Using VASP with PBE, I determine at which thickness of a film with (10-10) faces the electron affinity of CdSe (wurtzite) is 4.7 eV, to within 0.1 eV. My calculations are restricted to the settings 3.8, 7.6, 11.4 and 15.2 Å, so I cannot evaluate any value in between.

My first calculation is at 11.4 Å, with a result of 4.5 eV.
The value is too low, but I do not yet know the direction. At 7.6 Å, I obtain 4.4 eV.
I reverse the direction and run at 15.2 Å. It yields 4.7 eV.
The result lies within the tolerance. I end the search after three runs.

The following table records each of the runs above, in the order in which they were made.

| thickness (Å) | electron affinity (eV) |
|---|---|
| 11.4 | 4.5 |
| 7.6 | 4.4 |
| 15.2 | 4.7 |